## Crystals that contain germanium: search by minimum direct gap

Among 11 crystals that contain germanium, one with a minimum direct gap of 2.2 eV (tolerance 0.1 eV) is wanted. Candidates are calculated singly with PBE in VASP.

Known values of formation energy from earlier calculations are collected here for all candidates.

| candidate | formation energy (eV/atom) |
|---|---|
| Ge4Te2SeS (P2/m) | -0.1163 |
| MgGeO3 (R32) | -2.0786 |
| K2Na2GeSe4 (Fddd) | -0.9473 |
| ZrGe3O8 (Cm) | -1.9392 |
| Ge3Pb2C5 (C2) | 0.8467 |
| Ru8Si7Ge (R3) | -0.5788 |
| ZrTiGe2O6 (P4mm) | -2.2414 |
| Si2GeN4 (R3m) | -0.5989 |
| Ge5SnN8 (R-3m) | 0.1466 |
| Zn2GeO3 (P3m1) | -1.1487 |
| SiGeSn2O8 (Imm2) | -1.7894 |

Among crystals that contain germanium, a higher formation energy has mostly gone with a smaller minimum direct gap in earlier results. The search uses this to pick candidates.

First, Zn2GeO3 is calculated, giving a minimum direct gap of 1.0 eV. The value falls short. ZrTiGe2O6, with a lower formation energy of -2.2414 eV/atom, is tried next and gives 2.9 eV. A linear estimate from the last two results points to a formation energy near -1.8388 eV/atom. The closest remaining candidate is SiGeSn2O8, at -1.7894 eV/atom, with a result of 1.4 eV. A straight line through the last two results puts the target at a formation energy of about -2.0305 eV/atom. Of the remaining candidates, MgGeO3 comes nearest (-2.0786 eV/atom) and gives 2.8 eV. Joining the last two results by a straight line gives a formation energy of about -1.9547 eV/atom. ZrGe3O8, with -1.9392 eV/atom, is nearest among those left and yields 2.2 eV. This is the crystal the search was looking for.